### Tuning the volume per atom of Al2Pt (antifluorite) by varying the pressure

We sought the pressure at which the volume per atom of Al2Pt (antifluorite) reaches 16.85 Å³, within 0.03 Å³. The volume per atom was calculated with r2SCAN in the unnamed code. Only 0, 1.5, 3 and 4.5 GPa are available as settings for the runs.

A first calculation at 1.5 GPa yields 17.00 Å³.
It is known that pressure lowers the volume per atom. The result so far was too high, so the next setting was 4.5 GPa. This gave 16.67 Å³.
A straight line through the last two runs points to about 2.9 GPa. The run at 3 GPa, the nearest setting, gives 16.83 Å³.
The result is close enough to 16.85 Å³, so no further runs were needed.